### Finding the biaxial strain in the (010) plane that gives ZnPbS2 (Cm) its target band gap

The question for ZnPbS2 (Cm) is at which biaxial strain in the (010) plane its band gap reaches 2.028 eV, within 0.007 eV. We answer it with TASK calculations in GPAW. The geometries were taken as relaxed with PBEsol, a different method from the one used for these results. For this study, runs are limited to -1.5, -0.75, 0, +0.75 and +1.5 %, with nothing in between.

Our first run is at -1.5 %. It comes out at 1.888 eV. Run one was already at the end of the range, and the value was too low. That leaves one direction to go, so the next run used 0 %. Result: 1.961 eV. A straight line through the last two runs reaches the target at about +1.38 %. The nearest available setting is +1.5 %, which gives 2.033 eV. The search ends here, since this is within the tolerance. Total: three runs.